Finding the biaxial strain in the (11-20) plane that gives Mg2Ni (P6_222) a chosen density

The question here is at which biaxial strain in the (11-20) plane the density of Mg2Ni (P6_222) comes within 0.004 g/cm³ of 3.420 g/cm³. I answered it with MACE-MPA-0 calculations in MACE. Only the settings -1, -0.5, 0, +0.5 and +1 % are open to calculation here.

I started at −1 %, which gives 3.473 g/cm³. The current value is too high. From physics, stretching a crystal usually lowers its density. The next setting is therefore −0.5 %, and there the value is 3.451 g/cm³. A straight line through the two latest runs points to about +0.20 %. The nearest available setting is 0 %, where I obtained 3.430 g/cm³. Since the step went the right way but stopped short, I continued to +0.5 %, which gives 3.408 g/cm³. The target of 3.420 g/cm³ lies between the results for 0 % and +0.5 %, two neighbouring settings, but neither result is within the tolerance. The closer of the two is 0 %, with 3.430 g/cm³. A straight line between the two results reaches 3.420 g/cm³ at about +0.23 %.